Finding a crystal with a given ionisation energy among films with (100) faces

A crystal with an ionisation energy of 5.67 eV, within 0.08 eV, was sought among 11 films with (100) faces. The ionisation energy was calculated for one candidate after another with PBEsol in VASP.

Earlier calculations have already provided the mean nearest-neighbour distance of every candidate. These values are listed here:

| candidate | crystal structure | film | mean nearest-neighbour distance (Å) |
|---|---|---|---|
| GaInTeS(100) | Pmn2_1 | 4.1 Å | 2.568 |
| SiO2(100) | P4_32_12 | 10.1 Å | 1.585 |
| In3Sb2As(100) | I-4m2 | 9.0 Å | 2.725 |
| Ga2InSb3(100) | Imm2 | 8.8 Å | 2.672 |
| GaAl3N4(100) | Pmn2_1 | 7.8 Å | 1.849 |
| CdO(100) | P4_2/mnm | 9.2 Å | 2.119 |
| Si2CN4(100) | Aea2 | 13.8 Å | 1.486 |
| AlGa4P5(100) | I-4m2 | 3.9 Å | 2.285 |
| AlGa2SbAs2(100) | I-4m2 | 8.2 Å | 2.478 |
| SrHfO3(100) | Pnma | 11.5 Å | 2.100 |
| Mg2SiSnN4(100) | I-4 | 9.4 Å | 1.865 |

Among films with (100) faces, earlier results indicate that the ionisation energy is mostly lower where the mean nearest-neighbour distance is larger. This served as a guide in the search. The first candidate taken was GaInTeS(100), and its ionisation energy came out as 5.37 eV. Too low a result was obtained, and the next candidate, AlGa4P5(100), was picked for its smaller mean nearest-neighbour distance of 2.285 Å. Its result is 5.68 eV. This agrees with the target of 5.67 eV within the tolerance, and the search was concluded with this crystal. In total, two runs were made.